To determine the pressure at which CeO2 (fluorite) attains a minimum direct gap of 2.127 eV, within 0.007 eV, a series of PBEsol calculations was carried out in VASP. Only the settings 0, 2.5, 5 and 10 GPa can be examined, as the runs are restricted to these values.

A first run at 0 GPa produces 2.052 eV. With the first run placed at one end of the range of settings and its result too low, the remaining candidates all lay on one side, and the following run, at 5 GPa, gave 2.125 eV. This is close enough to the target of 2.127 eV, and the search ended after two runs.